At which biaxial strain in the (010) plane does the volume per atom of Fe3CoB4 (Pm) come to 7.77 Å³, within 0.02 Å³? I tried to answer this with PBE calculations in VASP. The settings available to me were limited to -3.6, -2.4, -1.2 and 0 %.

The first calculation, at 0 %, comes out at 7.91 Å³.

So far the value was too high. It is well established that stretching a crystal usually gives it more volume, so the next setting to try was −2.4 %, and it gave 7.74 Å³.

Since −2.4 % and 0 % bracket the target, the next run is at −1.2 %, in between. It gives 7.82 Å³.

The search finishes without a match. The target of 7.77 Å³ falls between the results for the neighbouring settings −2.4 % and −1.2 %, yet both miss it by more than the tolerance. I would pick −2.4 %, at 7.74 Å³, as the closest, and a straight line between the two results crosses the target at roughly −2.0 %.